The target is an ionisation energy of 6.116 eV, within 0.100 eV. The candidates are 13 films with (110) faces. One candidate at a time is calculated with PBE in VASP.

The table below lists one value per candidate. That value is the band gap, taken from earlier calculations.

<table>
<tr><th>candidate</th><th>crystal structure</th><th>film</th><th>band gap (eV)</th></tr>
<tr><td>NaLaO2(110)</td><td>I4_1/amd</td><td>6.8 Å</td><td>1.946</td></tr>
<tr><td>Sc4AlN5(110)</td><td>I4/mmm</td><td>6.7 Å</td><td>0.533</td></tr>
<tr><td>RbKCl2(110)</td><td>P4/mmm</td><td>13.1 Å</td><td>4.750</td></tr>
<tr><td>Ge2N2O(110)</td><td>Imm2</td><td>11.8 Å</td><td>1.673</td></tr>
<tr><td>LiGaS2(110)</td><td>I-42d</td><td>10.0 Å</td><td>2.733</td></tr>
<tr><td>LiSi2N3(110)</td><td>–</td><td>9 Å, Li at the surface</td><td>3.597</td></tr>
<tr><td>TiSnO4(110)</td><td>I4_1md</td><td>7.1 Å</td><td>2.282</td></tr>
<tr><td>Ba2ZnMoO6(110)</td><td>Fm-3m</td><td>5.8 Å</td><td>2.091</td></tr>
<tr><td>SiGeSn2(110)</td><td>C2/m</td><td>18.3 Å, H-capped</td><td>0.294</td></tr>
<tr><td>ScAlN2(110)</td><td>P4/mmm</td><td>8.6 Å</td><td>1.398</td></tr>
<tr><td>CaSeO3(110)</td><td>Pnma</td><td>7.8 Å</td><td>4.074</td></tr>
<tr><td>Cs2HgO2(110)</td><td>I4/mmm</td><td>9.6 Å</td><td>2.103</td></tr>
<tr><td>CsCl(110)</td><td>rock salt</td><td>7.5 Å</td><td>3.848</td></tr>
</table>

The choice of candidate follows a rule for films with (110) faces. In earlier results, a larger band gap mostly came with a higher ionisation energy.

The first candidate is Sc4AlN5(110). Its ionisation energy comes out as 3.570 eV.

The value is too low. The search moves to a larger band gap. For LiSi2N3(110), with 3.597 eV, the result is 5.513 eV.

The linear estimate from the last two results is a band gap of roughly 4.548 eV. RbKCl2(110), with 4.750 eV, is the closest of those left, and its result is 6.053 eV.

This is the crystal sought. The search stops after three runs.